### Finding the share of Au replaced by W at which Au (bcc) reaches a chosen volume per atom

The aim is a volume per atom of 17.252 Å³ for Au (bcc), within 0.090 Å³, by changing the share of Au replaced by W. Each setting was calculated with PBE, using Quantum ESPRESSO 7.5. Keep in mind that we can only run the calculations at 0, 25, 50, 75 and 100 %, so the answer has to be one of those settings.

The first run, at 100 %, gives 16.136 Å³. Starting at an extreme setting has a useful consequence here: the value was too low, so every remaining candidate lies on the same side. The next run used 50 % and returned 16.889 Å³. If the value changed linearly, the target would be reached near 26 %. So the next run is at 25 %, the nearest setting available, giving 17.309 Å³. This result is within the tolerance, which ends the search.